The target is a uniaxial stress of -3.8 GPa for AlGa3O6 (R3), within 0.7 GPa. The corresponding strain along [1-100] under uniaxial stress is located by a sequence of PBEsol calculations in VASP. Within the present scheme, calculations are possible exclusively at -2.4, -1.2, +1.2 and +2.4 %.

The search begins at -2.4 %, where the value is -7.8 GPa. The current value is too low. It is known that more stretching needs more tensile stress. The search therefore moves to -1.2 %, which yields -3.8 GPa. This value meets the target of -3.8 GPa within the tolerance, and no further run is needed.